To find the biaxial strain in the (001) plane at which the density of BaCuB2O5 (C2) is 3.993 g/cm³, within 0.007 g/cm³, I ran a series of calculations with PBE in VASP. Bear in mind that the calculations can be set up at 0, +1.5, +3 and +4.5 % and at no other settings.

I started at 0 % and got 4.081 g/cm³. The value so far was too high, and since stretching a crystal usually lowers its density, the next setting had to lie on the side that corrects this. I chose +1.5 %, which gave 4.040 g/cm³.

The last two runs, joined by a straight line, point to about +3.2 %. I ran the nearest setting available, +3 %, which came out at 3.995 g/cm³. Since this lies within the tolerance, the search was complete after three runs.